Which share of Ge replaced by Sn gives Fe2SiGe (P-6m2) a density of 7.0 g/cm³, within 0.1 g/cm³? This is found by calculation, with PBEsol in VASP 6.6.1. Runs are possible only at 0, 33.3, 66.7 and 100 %.

A first run is made at 0 %. It gives 6.7 g/cm³.

66.7 % comes next and gives 7.2 g/cm³. The opening run, made at the end of the range, came out too low, which left only one direction to search.

Drawing a straight line through the last two results puts the target near 40 %. At 33.3 %, the nearest available, the value is 7.0 g/cm³.

This is close enough, and the search ends.